**Finding a suitable minimum direct gap among crystals that contain germanium**

We ask which of 11 crystals that contain germanium has a minimum direct gap of 0.38 eV, within 0.08 eV. The minimum direct gap is calculated with HSE06 in the unnamed code, one candidate at a time. All calculations start from crystal structures that were first relaxed with rVV10.

The known mean atomic mass of each candidate is shown below.

| candidate | mean atomic mass (u) |
|---|---|
| Sc4GeTe7 (P-3m1) | 95.5 |
| HgGe2Br6 (P-3m1) | 91.7 |
| GeSb2Te3Se (R3m) | 111.1 |
| GeSnSeS3 (P3m1) | 61.1 |
| GeS (Pnma) | 52.3 |
| ScGe2SbS5 (P3m1) | 52.5 |
| Sc2Ge2Se5 (P-3m1) | 70.0 |
| ScGe2SbTe5 (P3m1) | 105.6 |
| GeBiSbTe4 (R3m) | 130.5 |
| GeBiSbS4 (R3m) | 75.9 |
| ZnGeO2 (P2_1/m) | 42.5 |

Within crystals that contain germanium, earlier results link a higher mean atomic mass to a smaller minimum direct gap in most cases, which offers a guide for the search.

A first calculation on GeSnSeS3 yields 1.17 eV.

Being above the target, this result leads us to HgGe2Br6, which has a higher mean atomic mass of 91.7 u. The calculation returns 2.61 eV.

Against the guiding tendency, HgGe2Br6 ends up further from the target, a reminder that the mean atomic mass is not all that counts. We carry on. Since the value is too high, we move to a crystal with a higher mean atomic mass, namely GeBiSbTe4 at 130.5 u. Its result is 0.43 eV.

That crystal meets the target within the tolerance, so the search concludes here, having taken three runs.